**Looking for a target longitudinal speed of sound among crystals that contain tantalum**

Which of these 13 crystals that contain tantalum reaches a longitudinal speed of sound of 7.34 km/s (within 0.10 km/s)? We check one candidate after another with SevenNet-l3i5 calculations in SevenNet 0.13.0.

Here are the candidates with their known mean atomic mass:

| candidate | structure | mean atomic mass (u) |
|---|---|---|
| CaTaNO2 | P4/mmm | 53.4 |
| TiTaWC3 | Imm2 | 74.8 |
| TiTaAl2 | Pmmm | 70.7 |
| Sc2TaNbO8 | P2 | 41.0 |
| Lu3TaO7 | Cmmm | 74.4 |
| Ta6Nb | C2/m | 168.4 |
| TaNb2CN2 | P-6m2 | 67.8 |
| TaVN2 | P-6m2 | 65.0 |
| Ta6InSn | Pm-3 | 164.9 |
| Ta3Al3N8 | Pm | 52.6 |
| Ta2Nb4HgSn | Pm | 131.6 |
| TaNbC2 | P4/mmm | 74.5 |
| Ta2Al3Pt | P6_3/mmc | 106.3 |

The choice is guided by a trend seen in earlier results for crystals that contain tantalum: the ones with a higher mean atomic mass mostly have a lower longitudinal speed of sound.

Our first calculation is for TaNbC2. The result is 6.95 km/s. That is too low. The next candidate, TaNb2CN2, has a lower mean atomic mass (67.8 u) and gives 7.28 km/s. This is close enough to the target of 7.34 km/s, so the search ends with this crystal after two runs.